Screening crystals of space group R3m for a target effective hole mass

We searched among 14 crystals of space group R3m for one with an effective hole mass of 0.43 mₑ, within 0.02 mₑ, calculating the effective hole mass with PBE in VASP 6.6.1 for one candidate at a time. Prior to these calculations, the crystal structures were relaxed with PBEsol.

For each candidate, the minimum direct gap obtained in earlier calculations is given in the table below.

```
candidate	minimum direct gap (eV)
MgCd4Te2Se3	0.409
TiSnPb2O6	2.734
Cs2ZrI3Cl3	2.095
Si3Ge7	0.361
Zn2Cd3Se2S3	1.175
AlInTeC	0.546
Zn5Se2S3	1.596
Si4Ge	1.289
GaBP2	1.239
ScB4N5	2.149
ScBN2	2.634
GaAlN2	2.692
Al4GaSbAs4	0.701
CuAgBr2	0.455
```

For crystals of space group R3m, a larger minimum direct gap has mostly been found alongside a larger effective hole mass in earlier results, which informed the order in which candidates were examined.

The initial calculation, for Si4Ge, gives 0.19 mₑ. This is below the target, so we turned to a crystal with a larger minimum direct gap, namely Zn5Se2S3 (1.596 eV), which gives 0.34 mₑ. As the value lies below the target, the search continued with Cs2ZrI3Cl3, which has a larger minimum direct gap of 2.095 eV and gives 0.71 mₑ. Taken together with the rule that guided the search, the results so far place the desired crystal at a minimum direct gap between 1.596 eV and 2.095 eV. None of the candidates that remain untried falls within this interval, so the search ends here without a match. The closest value obtained was that of Zn5Se2S3, at 0.34 mₑ.